## Which pressure brings the volume per atom of Cr2GaCo (Heusler) to a set value?

We look for the pressure that brings the volume per atom of Cr2GaCo (Heusler) to 12.67 Å³, with a tolerance of 0.02 Å³. Each run uses PBE in Quantum ESPRESSO. For this task, you pick your runs from 0, 1.5, 3, 4.5 and 6 GPa and from nothing else.

The search begins at 0 GPa, which gives 12.90 Å³. The current value is too high. From physics we know that pressure lowers the volume per atom, so 1.5 GPa is the sensible next choice. It yields 12.78 Å³. Drawing a straight line through the last two results puts the target near 2.9 GPa. The run at 3 GPa, the nearest setting, gives 12.67 Å³. With this result the search is complete.